Search over biaxial strain in the (0001) plane for a chosen density of AlGaInP3 (P3m1)

For AlGaInP3 (P3m1), the biaxial strain in the (0001) plane that gives a density of 3.89 g/cm³, within 0.01 g/cm³, is sought with AM05 calculations in VASP. The search is limited to runs at -2, -1, 0, +1 and +2 %.

The first run, at 0 %, gives 3.83 g/cm³. It is known that stretching a crystal usually lowers its density. With the current value too low, the next setting is -2 %, giving 3.95 g/cm³. A straight line through the last two runs reaches the target at about -1.0 %. The nearest available setting, -1 %, gives 3.89 g/cm³. The result lies within tolerance, and the search is complete after three runs.